## Tuning the maximum atomic spin moment of HfTa2VO8 (C222) by pressure

This entry seeks the pressure at which HfTa2VO8 (C222) has a maximum atomic spin moment of 2.327 μB. A deviation of 0.006 μB is accepted. The runs use r2SCAN in VASP. The permitted settings are 0, 3, 6, 9 and 12 GPa. Runs at other settings are not possible.

A first calculation at 3 GPa yields 2.381 μB. The target is lower. With one run only, the way to go is unclear. The next run is at 6 GPa. It gives 2.353 μB.

Drawing a straight line through the last two results gives about 8.8 GPa. The closest setting available is 9 GPa. It yields 2.324 μB. The tolerance is met. The search is complete after three runs.